**Searching among crystals of space group Pm-3m for a chosen density of states near the Fermi level**

The question here is which of 9 crystals of space group Pm-3m has a density of states near the Fermi level of 0.54 states/eV per atom, to within 0.02 states/eV per atom. I calculated the density of states near the Fermi level of the candidates one after another with WC, using Elk. For the geometries, I used structures relaxed beforehand with a different method, r2SCAN.

I list below the mean atomic mass of each candidate, which is known in advance.

| candidate | mean atomic mass (u) |
|---|---|
| SrCd3O4 | 61.1 |
| LaB6 | 29.1 |
| Cd3HgO4 | 75.2 |
| Sn | 118.7 |
| CaCd3O4 | 55.2 |
| CaGa6 | 65.5 |
| Ge | 72.6 |
| As | 74.9 |
| Bi | 209.0 |

Earlier results for crystals of space group Pm-3m show that those with a higher mean atomic mass mostly have a higher density of states near the Fermi level. I used this trend to guide the choice of candidates.

The first candidate was CaCd3O4, for which I obtained a density of states near the Fermi level of 0.11 states/eV per atom.

That is too low. Moving to a higher mean atomic mass, I calculated Bi, whose mean atomic mass is 209.0 u, and found 0.55 states/eV per atom.

With this result inside the tolerance, I identified this crystal as the one sought.